At which biaxial strain in the (001) plane does the volume per atom of MnCoNiPt (Imma) reach 12.125 Å³, within 0.030 Å³? This is answered with PBEsol calculations in Quantum ESPRESSO. The accessible settings are limited to -3, -2, -1 and 0 %, and no intermediate values can be run.

A first run at -3 % yields 11.632 Å³.

So far the result is too low, and stretching a crystal usually gives it more volume. This points to -1 % as the next setting, which yields 11.968 Å³.

Next, a linear estimate through the last two runs gives about -0.1 %, so the run is made at 0 %, the nearest available. It gives 12.141 Å³.

Here the result falls within the tolerance, which concludes the search.